Setting the volume per atom of WP2 (C2/m) by adjusting the strain along [100] under uniaxial stress

This page records a search for the strain along [100] under uniaxial stress at which the volume per atom of WP2 (C2/m) comes to 14.44 Å³, with a tolerance of 0.01 Å³. All runs use PBEsol in VASP 6.6.1. The runs are restricted to -2.25, -1.5, -0.75 and 0 %. No other settings can be used.

We start at −0.75 %, which gives 14.38 Å³.
So far the result is too low, and we know that stretching a crystal usually gives it more volume. That points to 0 % as the next setting. It gives 14.44 Å³.
The result lies within the tolerance, which ends the search after two runs.